**Finding the right surface energy among films that contain indium**

The goal was to find, among 14 films that contain indium, a crystal with a surface energy of 0.658 J/m², give or take 0.050 J/m². Candidates were calculated one by one with r2SCAN in the unnamed code. The table below shows the mean nearest-neighbour distance for every candidate, taken from earlier calculations.

\begin{tabular}{lrrr}
\hline
candidate & crystal structure & film & mean nearest-neighbour distance (Å) \\
\hline
Al3InN4(11-20) & P3m1 & 8.0 Å & 1.874 \\
In2AsP(110) & I-42d & 8.6 Å & 2.557 \\
InN(10-10) & wurtzite & 6.1 Å & 2.070 \\
InAuSn(0001) & R-3m & 7.6 Å & 2.842 \\
YSc2InN4(100) & I-4m2 & 6.9 Å & 2.230 \\
ScInS2(11-20) & P6\_3/mmc & 5.5 Å & 2.580 \\
InSb(110) & zinc blende & 11.6 Å & 2.825 \\
GaIn4Sb3As2(010) & Cm & 8.9 Å & 2.642 \\
GaInF6(11-20) & R-3 & 5.2 Å & 1.857 \\
In3Ru(100) & P4\_2/mnm & 7.0 Å & 2.590 \\
InAgSe2(100) & P4/nmm & 3.9 Å & 2.559 \\
YSc2In2N5(010) & Imm2 & 6.9 Å & 2.271 \\
InBPN(11-20) & P3m1 & 8.4 Å & 1.762 \\
Al2InN3(11-20) & P3m1 & 8.1 Å & 1.885 \\
\hline
\end{tabular}

This rule held for films that contain indium in earlier results: those with a larger mean nearest-neighbour distance mostly had a lower surface energy. It shaped the order of the search.

InAuSn(0001) was calculated first. Its surface energy came to 0.433 J/m². With the result too low, the next pick was GaIn4Sb3As2(010), whose mean nearest-neighbour distance was smaller at 2.642 Å. It gave 0.439 J/m². Since the value was below the target, InAgSe2(100) was tried next, with a smaller mean nearest-neighbour distance of 2.559 Å. The result was 0.123 J/m². Contrary to the rule of thumb, InAgSe2(100) took the value further from the target. The mean nearest-neighbour distance alone did not decide the outcome, and the search continued. Since the value was below the target, YSc2In2N5(010) was tried next, with a smaller mean nearest-neighbour distance of 2.271 Å. The result was 1.075 J/m². With the result too high, the next pick was In2AsP(110), whose mean nearest-neighbour distance was larger at 2.557 Å. It gave 0.634 J/m². The match was close enough to 0.658 J/m², and the search among the crystals ended with this one.